### Screening crystals of space group P3m1 for a set value of mean nearest-neighbour distance

Goal: find which of 14 crystals of space group P3m1 has a mean nearest-neighbour distance of 2.557 Å, within 0.030 Å. Candidates are calculated one at a time with rev-vdW-DF2 in VASP.

The mean atomic mass is available for all candidates:

```
candidate    mean atomic mass (u)
NbSnSe3S                     80.1
FeWSeS3                      69.1
Cu2SnPbTe5                  121.2
WMo2SnTe8                   126.3
Re2Te3Se                    139.0
HfSnTe4                     134.6
TiSnTe2Se2                   96.6
NbReTe4                     131.6
GeBi3SbSe7                  114.5
Al3Sb2As3N4                  50.4
WMoSeS3                      75.8
Si4GePb2C5                   55.0
ZrMo3Te3Se5                  96.4
NbGe2AsTe5                  105.7
```

The choice is guided by earlier results for crystals of space group P3m1: there, a higher mean atomic mass mostly means a larger mean nearest-neighbour distance.

The first candidate is Al3Sb2As3N4, with a mean nearest-neighbour distance of 2.124 Å.

Too low. We move to a higher mean atomic mass and take TiSnTe2Se2 (96.6 u), which gives 2.772 Å.

A straight line through the last two results meets the target at a mean atomic mass of about 81.3 u, so we calculate NbSnSe3S, the nearest remaining at 80.1 u, and get 2.646 Å.

The last two results, joined by a straight line, point to a mean atomic mass near 68.4 u. Among those left, FeWSeS3 at 69.1 u is closest, and it gives 2.371 Å.

A straight line through the last two results puts the target at a mean atomic mass of about 76.5 u. Of the remaining candidates, WMoSeS3 comes nearest (75.8 u) and gives 2.436 Å.

The search has ended without a match. The results so far and the search rule put the wanted mean atomic mass between 75.8 u and 80.1 u, but no untried candidate falls in that range. The closest result came from NbSnSe3S, with 2.646 Å.